For Ge2Sn2SeS7 (P3m1), the question is which pressure brings the lattice parameter c to 20.98 Å, within 0.10 Å. This is answered by calculations with PBE+D3(BJ) in VASP 6.6.1. Runs are limited to 0, 2, 4 and 8 GPa, and no intermediate settings are available.

A first calculation is made at 0 GPa and gives 23.21 Å. Physically, pressure usually shortens the lattice parameters. As the value so far is too high, the next run was made with 2 GPa, which yields 22.28 Å. From the last two runs, a linear estimate puts the target at roughly 4.8 GPa. The run at 4 GPa, the nearest available setting, gives 21.71 Å. A linear estimate from the last two results places the target near 6.6 GPa. We therefore run at 8 GPa, the closest available setting, and obtain 20.95 Å. The deviation from the target is now within the tolerance. In all, four runs were made.

The table below gives the complete set of runs described here, in chronological order.

```
pressure (GPa)  c (Å)
0               23.21
2               22.28
4               21.71
8               20.95
```